Candidate selection for a required density among crystals of space group I4mm

This memo sets out a search among 11 crystals of space group I4mm for a density of 4.93 g/cm³ within 0.20 g/cm³, calculating one candidate at a time with PET-OMat-S in UPET 0.3.1.

The following table gives the known mean atomic mass for every candidate.

```
candidate,mean atomic mass (u)
BaGa3Cu,82
LaNiPtSi2,90
MnFeNi,56
TiWSe5,90
Sc3AlInN5,35
Ni6SbS2,60
Ni6SiSe2,60
CeNi2SiGe,72
ZrTi2CN2,38
Co3Ni2W2,95
InNiAg,94
```

For crystals of space group I4mm, previous results indicate that the density is mostly higher where the mean atomic mass is higher. The choice of the next candidate follows this trend.

1. The first candidate is MnFeNi, with a density of 8.29 g/cm³.
2. The value exceeds the target. We therefore moved to Sc3AlInN5, whose mean atomic mass is lower at 35 u, and obtained 5.07 g/cm³.

This crystal fits the target, and the search stops here.